## Finding the shear strain ε_xy that gives BeS (zinc blende) its target energy above the undeformed crystal

This memo tracks a search: for BeS (zinc blende), what shear strain ε_xy brings the energy above the undeformed crystal to 4.5 meV/atom within 0.3 meV/atom? Each run uses r2SCAN in the unnamed code. For this study, runs are limited to +0.29, +0.57, +0.86, +1.14, +1.43, +1.71 and +2 %, with nothing in between.

Our first run is at +1.43 %. It comes out at 3.2 meV/atom.

So far the result is too low. We know that the energy rises as the crystal is deformed further, so that points to +1.71 % as the next setting. It gives 4.6 meV/atom.

Good enough: it is inside the tolerance band around 4.5 meV/atom, so no further runs are needed.